Exercise: which of 11 crystals of space group P3m1 that contain sulfur has a band gap of 1.372 eV, within 0.060 eV? The band gap is calculated with PBE in GPAW, one candidate at a time. The structures used here come from an earlier relaxation with r2SCAN.

The mean atomic mass of each candidate is already known. It is listed below.

```json
[
  {"candidate": "ZrHfTiS6", "mean atomic mass (u)": 56.66},
  {"candidate": "Mg2SeS", "mean atomic mass (u)": 39.91},
  {"candidate": "ZnHgTeS", "mean atomic mass (u)": 106.41},
  {"candidate": "Cd2SeS", "mean atomic mass (u)": 83.96},
  {"candidate": "ZnHgSeS", "mean atomic mass (u)": 94.25},
  {"candidate": "Mg3HgS4", "mean atomic mass (u)": 50.22},
  {"candidate": "Mg2Zn3HgS6", "mean atomic mass (u)": 53.14},
  {"candidate": "Hg2SeS", "mean atomic mass (u)": 128.05},
  {"candidate": "MgHg5Se3S3", "mean atomic mass (u)": 113.36},
  {"candidate": "CdPbS2", "mean atomic mass (u)": 95.93},
  {"candidate": "Zn2Hg2TeSe2S", "mean atomic mass (u)": 106.19}
]
```

What do earlier results tell us? For crystals of space group P3m1 that contain sulfur, the band gap is mostly smaller when the mean atomic mass is higher. We pick candidates with this in mind.

For Mg2Zn3HgS6, the first candidate, we get 1.049 eV. Too low. We move to a lower mean atomic mass and choose Mg2SeS (39.91 u). This gives 2.717 eV. Fit a straight line to the last two results. The target then lies at a mean atomic mass of roughly 50.58 u. So we take Mg3HgS4, whose mean atomic mass is 50.22 u. It gives 1.393 eV. This crystal meets the target of 1.372 eV. We stop after three runs.